## Control of the density of Rb2LuYMg8Sb8 (C2/m) through the biaxial strain in the (001) plane

To find the biaxial strain in the (001) plane that gives Rb2LuYMg8Sb8 (C2/m) a density of 4.73 g/cm³ within 0.01 g/cm³, I ran a series of PET-OMAD-S calculations with UPET 0.3.1. I could run the calculations only at the following settings: -2, -1, 0, +1 and +2 %.

I began at 0 %, which gave 4.61 g/cm³.

The last result was too low, and because stretching a crystal usually lowers its density, the following run used −1 %. It returned 4.67 g/cm³.

A linear estimate from the last two results puts the target near −2.0 %. I used the closest available setting, −2 %, which gave 4.73 g/cm³.

This is within the tolerance, so the search ended there after three runs.